# Screening films that contain magnesium for a target electron affinity

The aim is to find which of 12 films that contain magnesium has an electron affinity of 2.55 eV, within 0.09 eV. The electron affinity is calculated with PBE+D3(BJ) in CP2K 2026.2, one candidate at a time. The crystal structures used here had been relaxed beforehand with PBE. Earlier calculations provide the band gap for every candidate. These values are collected in the following table.

```
candidate        crystal structure    film  band gap (eV)
MgZn2O3(11-20)                P3m1   4.9 Å           1.89
Mg2As2O7(110)                 C2/m   5.2 Å           2.97
Mg3Zn2O5(010)                 Immm   6.4 Å           2.31
MgZnO2(11-20)                 P3m1   6.6 Å           2.22
Mg2ZnO3(001)                  Immm   9.1 Å           1.35
MgCdS2(11-20)                 P3m1   6.2 Å           2.56
MgZn5O6(10-10)                P31m   9.9 Å           1.53
Mg3ZnO4(010)                  C2/m   7.6 Å           1.19
BaMgC2O6(11-20)               R-3m   7.6 Å           3.79
MgGeO3(001)                   C2/c  10.3 Å           1.98
MgSiN2(010)                 Pna2_1  13.0 Å           3.01
MgSiO3(0001)                   R-3  18.3 Å           4.47
```

Among films that contain magnesium, a larger band gap has mostly gone together with a smaller electron affinity in earlier results, and the search uses this as a guide. The first calculation, for Mg2As2O7(110), yields an electron affinity of 4.71 eV. Since the last result is too high, MgSiO3(0001) is chosen next for its larger band gap of 4.47 eV. The calculation gives 0.83 eV. Joining the last two results with a straight line points to a band gap of about 3.81 eV. Among those still untried, BaMgC2O6(11-20) (3.79 eV) is nearest, and its result is 2.56 eV. The result falls within the tolerance, so this crystal is the one sought, found after three runs.